**Tuning the Fermi velocity of ScZrTaV (Pmm2) by biaxial strain in the (001) plane**

The Fermi velocity of ScZrTaV (Pmm2) should come to 3.059 ×10⁵ m/s, within 0.009 ×10⁵ m/s. I search over the biaxial strain in the (001) plane, with PBEsol in VASP 6.6.1. I can only run the calculation at 0, +0.75, +1.5 and +2.25 %.

I start at 0 %. It gives 3.169 ×10⁵ m/s. Since the first run sat at an extreme setting and gave too high a value, only one direction is left to search. The next run used +0.75 %. It gave 3.120 ×10⁵ m/s.

Drawing a straight line through the last two results, I expect the target at about +1.68 %. At +1.5 %, the nearest setting, the result is 3.057 ×10⁵ m/s. This result is within the tolerance, so no further runs are needed.